Suppose we want the density of BaW6O18 (P6mm) to be 6.89 g/cm³, within 0.03 g/cm³. At which biaxial strain in the (0001) plane does this happen? We find out through calculations with PET-MAD-S 1.6, run in UPET. Only -3, -1.5, 0 and +1.5 % are available as settings for the runs, and any answer must be chosen from among them.

At −3 %, the starting point of the search, the result is 7.44 g/cm³. With a value that is too high, we can use what physics tells us to pick the next setting. In this case stretching a crystal usually lowers its density, which points toward −1.5 %, and that setting gives 7.28 g/cm³. A straight line through the last two runs reaches the target at about +2.2 %. The nearest setting available is +1.5 %, and it gives 6.88 g/cm³. This is close enough to 6.89 g/cm³ to count as a match, so no further runs are needed. In total we made three runs.

Before moving on, let us collect the runs we have just described in one table, keeping the order in which they were done.

```
strain (%),density (g/cm³)
-3,7.44
-1.5,7.28
1.5,6.88
```